# Finding the pressure that gives InCuAg (P-6m2) a desired mean nearest-neighbour distance

Calculations with PBEsol in VASP are used to determine the pressure at which InCuAg (P-6m2) reaches a mean nearest-neighbour distance of 2.65 Å, allowing a deviation of 0.01 Å. Calculations are available only at 0, 3, 6 and 9 GPa, so the answer can be given only in terms of these settings.

The search begins at 6 GPa, where the calculation yields 2.61 Å.

The value obtained so far is too low, and since pressure usually brings the atoms closer together, the next run was placed at 0 GPa, which gave 2.65 Å.

No further calculation is required, as this result already lies within the tolerance.